**Selection from crystals that contain aluminium by minimum direct gap**

Calculations with LDA (VASP) were run on one candidate after the other to find which of 12 crystals that contain aluminium has a minimum direct gap of 2.982 eV, with a tolerance of 0.100 eV. Listed below is the formation energy for each candidate, as known from earlier calculations.

| candidate | structure | formation energy (eV/atom) |
|---|---|---|
| AlIn3As4 | Cm | -0.250 |
| Al4Sb2AsP | I-4 | -0.314 |
| AlGa2Au3O6 | C2/m | -1.732 |
| GaAlN2 | P-6m2 | -1.076 |
| GaAlSb2 | R3m | -0.125 |
| Y2AlGa2InN6 | P1 | -1.166 |
| LaScAlInO6 | R3 | -3.270 |
| ScAlO3 | R3c | -3.686 |
| YScAlN3 | P3m1 | -1.856 |
| Al2In3BN6 | Cm | -0.606 |
| AlGaIn2O6 | Cm | -2.271 |
| TaAlO4 | I-4m2 | -3.269 |

For crystals that contain aluminium, earlier results indicate that the minimum direct gap is mostly smaller where the formation energy is higher. This relation was used to choose candidates. Calculation starts with AlGaIn2O6, which gives 1.991 eV. Since the value is below the target, the next choice is TaAlO4, whose formation energy is lower at -3.269 eV/atom. The result is 2.432 eV. Since the value falls short, a candidate with a lower formation energy comes next. That is ScAlO3 (-3.686 eV/atom), which gives 4.840 eV. Next, LaScAlInO6 is chosen, since its formation energy of -3.270 eV/atom lies nearest to -3.364 eV/atom, where a straight line through the last two results meets the target. It gives 3.028 eV. Hence this crystal is the one being looked for, and no further candidates need to be examined.